Which of 11 crystals of space group C2/m has a formation energy of -2.71 eV/atom, within 0.10 eV/atom? Candidates are calculated one at a time with WC using SIESTA. Below is the mean atomic mass of each candidate, known before the search.

```
candidate	mean atomic mass (u)
Al2O3	20.39
Li3AlGa2S6	31.63
Cs4NiPdBi4	153.27
Cd2Ag3BiO6	71.12
Pd3Sb4	115.19
Sr2MgB2O6	28.83
Li3AlGa2O6	23.60
MgSiO3	20.08
Cs4NiPdSb4	118.38
Cs4NiPdAs4	99.64
TaAlO4	45.32
```

Among crystals of space group C2/m, a higher mean atomic mass usually goes with a higher formation energy. The search uses this to pick the next candidate.

Candidate one is Cd2Ag3BiO6. Its calculated formation energy is -0.67 eV/atom. This is too high. So a crystal with a lower mean atomic mass is next: MgSiO3, with 20.08 u. It gives -2.71 eV/atom. This crystal reaches -2.71 eV/atom within the tolerance. The search stops here.